Which shear strain between [0001] and [1-100] gives SiS2 (CdI2 type) a minimum direct gap of 1.90 eV? The tolerance is 0.01 eV. Runs with rev-vdW-DF2 in Quantum ESPRESSO 7.5 settle this. The permitted settings are 0, +2.25, +4.5 and +6.75 %. Runs at other settings are not possible.

A first calculation at +4.5 % yields 1.87 eV. The target is higher. With one run only, the way to go is unclear. The next run is at +2.25 %. It gives 1.90 eV. This value counts as a match for the target of 1.90 eV. The search ends here.